Question: at which share of Te replaced by Se does the volume per atom of CaY2Te4 (P2/m) reach 35.09 Å³, within 0.30 Å³? Answered by calculations with PET-OMat-S in UPET. Only the following settings are open for runs: 0, 25, 50, 75 and 100 %.

Starting at 75 %, the result is 30.43 Å³.

With the value too low and only one run so far, the next run is at 25 %. It gives 33.07 Å³.

Right direction, too short a step. Run at 0 %: 35.05 Å³.

That meets the target 35.09 Å³ within tolerance. Search stopped after three runs.